Identifying which of the crystals of space group P-6m2 meets a set mean nearest-neighbour distance

Among 12 crystals of space group P-6m2, a crystal with a mean nearest-neighbour distance of 2.4002 Å, within 0.0300 Å, was sought. Candidates were calculated one after another using MACE-MPA-0 in MACE.

The table below gives the known mean atomic mass of each candidate.

```
candidate  mean atomic mass (u)
Y2GaInO6                  45.83
InAg6Sn                  110.09
La2Be3As4                 67.17
YAgO2                     57.19
CaAlSi                    31.72
In3Pd8Bi                 117.07
CuAu2Sn3                 135.60
Lu2GaInO6                 63.05
LiScO2                    20.97
MgSc2C2                   27.65
Fe2GeSn                   75.76
Y2CuAgO4                  51.65
```

The choice was guided by earlier results for crystals of space group P-6m2: in most of them, a higher mean atomic mass came with a larger mean nearest-neighbour distance. For the first candidate, YAgO2, the calculated mean nearest-neighbour distance was 2.3194 Å. Being too low, the value called for a crystal with a higher mean atomic mass. La2Be3As4, at 67.17 u, was chosen and gave 2.3902 Å. This crystal was accepted as the one sought, which ended the search.